The aim here is to find the share of Nb replaced by Ta at which the density of Nb (bcc) reaches 12.412 g/cm³, within 0.400 g/cm³. This is done with calculations using optB88-vdW in CP2K 2026.2. Only a fixed set of settings is available for the runs, namely 0, 25, 50, 75 and 100 %.

At 0 %, the first calculation gives 8.555 g/cm³. Since the first result was too low and it came from the setting at the very end of the range, the search had to move in the only direction left. This led to 25 %, which gave 10.561 g/cm³. Following a straight line through the last two points, the target should be reached at about 48 %. At 50 %, the closest setting available, the result is 12.561 g/cm³. This result is close enough to the target of 12.412 g/cm³, and the search stops after three runs.